**Selecting one of the crystals that contain germanium by its density of states near the Fermi level**

AM05 calculations in VASP 6.6.1 are run on 13 crystals that contain germanium, one at a time, until one shows a density of states near the Fermi level of 0.27 states/eV per atom within 0.02 states/eV per atom.

The volume per atom of every candidate is known from earlier calculations and listed below.

```
candidate           volume per atom (Å³)
ThRu2Ge2 (I4/mmm)                  17.83
Hf3TiGe4 (Cmmm)                    18.73
SiGe (NiAs type)                   17.42
SiGe2 (P6_3/mmc)                   17.03
Fe2CoGe (F-43m)                    11.10
VPt4Ge (P-6m2)                     14.72
InRh2Ge3 (Fmm2)                    16.30
LaAlGe (I4_1md)                    22.86
IrRuSiGe (P4mm)                    13.30
GeSn (zinc blende)                 28.94
Co2SiGe (P4/mmm)                   11.18
CdRh2Ge3 (Fmm2)                    16.20
Ta2Si3Ge (Amm2)                    14.69
```

Earlier calculations on crystals that contain germanium show volumes per atom and densities of states near the Fermi level mostly moving in opposite directions: a larger volume per atom tends to come with a lower density of states near the Fermi level. The search relies on this.

The first calculation, for LaAlGe, gives a density of states near the Fermi level of 0.18 states/eV per atom. The result lies below the target. A crystal with a smaller volume per atom comes next, Hf3TiGe4 (18.73 Å³), and gives 0.28 states/eV per atom. The result meets the target, so this crystal ends the search.